The aim is a bulk modulus of 212.29 GPa, within 6.00 GPa, among 10 crystals with the rock-salt structure that contain nitrogen. Each candidate gets its own r2SCAN calculation in VASP. The table below collects the formation energy of each candidate, known from previous calculations.

```
candidate,formation energy (eV/atom)
ZrN,-1.990
YN,-2.029
TaN,-0.971
ScN,-2.217
HfN,-1.987
TiN,-1.977
ThN,-1.789
PaN,-1.839
AlN,-1.527
VN,-1.183
```

For crystals with the rock-salt structure that contain nitrogen, past results show a higher formation energy usually together with a higher bulk modulus. Candidates are picked accordingly.

For ZrN, the first candidate, the calculated bulk modulus is 264.54 GPa.

The result lies above the target, so the search moves to a lower formation energy. ScN, at -2.217 eV/atom, gives 212.69 GPa.

The search ends with ScN, which gives 212.69 GPa, close enough to 212.29 GPa.